The aim of this search is the strain along [001] under uniaxial stress that brings the density of states near the Fermi level of Sr2TiCoO6 (P4/mmm) to 0.41 states/eV per atom within 0.01 states/eV per atom. All runs use PBEsol in Quantum ESPRESSO. I can only run calculations at the following settings: 0, +1.5, +3 and +4.5 %.

At +4.5 % I get 0.50 states/eV per atom. Since the first value, taken at one end of the available settings, was too high, the remaining candidates all lie on a single side. Next comes +3 %, and it gives 0.47 states/eV per atom. A straight line through the last two runs reaches the target at about 0.0 %. The nearest available setting is 0 %, which gives 0.41 states/eV per atom. This meets the target within the tolerance, so I concluded the search after three runs.